Setting the mean nearest-neighbour distance of InP (zinc blende) by varying the share of P replaced by As

We determine the share of P replaced by As at which InP (zinc blende) has a mean nearest-neighbour distance of 2.616 Å. The tolerance is 0.005 Å. Calculations use PBE as implemented in VASP. Calculations are available only at 0, 25, 50, 75 and 100 %.

The initial setting is 100 %. It yields 2.681 Å. A value that is too high results from the first, extreme setting. Only the settings on one side stay in play. 75 % follows and gives 2.633 Å. The direction is correct and the distance is not yet sufficient. A run at 50 % returns 2.616 Å. The target, 2.616 Å, is thus met within the tolerance. In total the search took three runs.